Locating the pressure at which Sc (hcp) reaches a target basal-plane Drude plasma energy

The target is a basal-plane Drude plasma energy of 3.292 eV for Sc (hcp), with a tolerance of 0.010 eV. We vary the pressure and calculate each setting with PBEsol in the unnamed code. Keep in mind that calculations can be run only at 0, 1.5, 3 and 4.5 GPa, so the answer has to be one of these settings.

The first run, at 0 GPa, gives 3.214 eV. Since the first run, at the very edge of the range, fell short of the target, the search could only move one way. The run at 3 GPa followed and returned 3.367 eV.

From the last two runs, a linear estimate gives about 1.5 GPa. At 1.5 GPa, the nearest available setting, the result is 3.290 eV. Since this is within the tolerance, we stop here.